### Selecting among crystals of space group C2/c that contain nitrogen by band gap

There are 9 crystals of space group C2/c that contain nitrogen to choose from. The aim is a band gap of 1.537 eV, within 0.080 eV. Candidates are calculated one after the other with PBEsol in VASP.

The table below gives the mean nearest-neighbour distance for each candidate. These values come from earlier calculations.

| candidate | mean nearest-neighbour distance (Å) |
|---|---|
| Mg3Al2N4 | 1.98 |
| YGa2N3 | 2.08 |
| ScAlInN3 | 2.12 |
| HfTi2N3 | 2.13 |
| HfNb2CN2 | 2.18 |
| ZrHf3N4 | 2.24 |
| Ca2VN3 | 1.99 |
| CsReN2F2 | 2.01 |
| YIn2N3 | 2.31 |

Earlier results for crystals of space group C2/c that contain nitrogen show a pattern. Those with a larger mean nearest-neighbour distance mostly have a smaller band gap. This guides our choice among them.

The first candidate is CsReN2F2. Its band gap comes out at 1.057 eV. Since the result is too low, the next candidate has a smaller mean nearest-neighbour distance. It is Mg3Al2N4, whose mean nearest-neighbour distance is 1.98 Å. The calculation gives 2.779 eV. A linear estimate suggests a mean nearest-neighbour distance of about 2.00 Å. No remaining candidate is closer to this than Ca2VN3, at 1.99 Å. The calculation gives 1.691 eV. The closest result of the search was 1.691 eV, found for Ca2VN3. By the guiding rule and the values obtained, the wanted mean nearest-neighbour distance lies between 1.99 Å and 2.01 Å. None of the untried candidates reaches that range. The search ends at this point.